# Search over share of Li replaced by Ag for a target lattice parameter a of LiF (rock salt)

Calculations with optB88-vdW in CP2K are used to find the share of Li replaced by Ag at which the lattice parameter a of LiF (rock salt) comes to 4.9845 Å, within 0.0500 Å. Calculations can be carried out only at the following settings: 0, 25, 50 and 100 %.

A first run was made at 25 %, giving 4.5427 Å.

A second run at 50 % was needed, because the value was too low and one run alone gives no direction. It yielded 4.7631 Å.

The next run was made further along, at 100 %, because the last step had not gone far enough. It gave 4.9799 Å.

The tolerance is met, so the search is ended here.